The objective is to find, among 10 crystals of space group Cmcm, a crystal whose mean nearest-neighbour distance is 2.50 Å within 0.03 Å. Each candidate is calculated separately with PET-MAD-S 1.6 in UPET. The mean atomic mass of each candidate is already known and is listed below.

```
candidate  mean atomic mass (u)
SrIn2Pt                   128.1
MnBiO4                     54.7
SrSi6                      36.6
CsLaZnTe3                 120.0
Ca2AuP                     77.0
Al6Cu2Ru                   43.3
CaSi                       34.1
Sn3Se2S                    91.0
WSiGe                      94.9
Sc2SnO5                    36.1
```

Among crystals of space group Cmcm, a higher mean atomic mass has in earlier results mostly gone with a larger mean nearest-neighbour distance. The choice of candidates is guided accordingly.

A first calculation, for CsLaZnTe3, gives 2.97 Å.

To lower the result, the next crystal has a lower mean atomic mass: Ca2AuP, at 77.0 u. Its calculation gives 2.87 Å.

The result lies above the target, so SrSi6 is taken next because of its lower mean atomic mass of 36.6 u. It gives 2.50 Å.

The search is therefore complete, with this crystal as the result after three runs.